In this exercise we ask at which biaxial strain in the (001) plane the band gap of YNbSiGeS8 (I-4m2) reaches 0.744 eV, within 0.010 eV. We answer it with LDA calculations in GPAW. Only the settings -3, -2, -1 and 0 % are open to us, so we work with these.

The first run, at 0 %, gives 0.523 eV. We began at one end of the range and got a value below the target. The search can only continue in one direction now. Trying -1 % gives 0.594 eV.

From the last two results, a straight line suggests about -3.1 %. So we try -3 %, the nearest available setting. The result is 0.738 eV. This is within the tolerance, so the search ends here.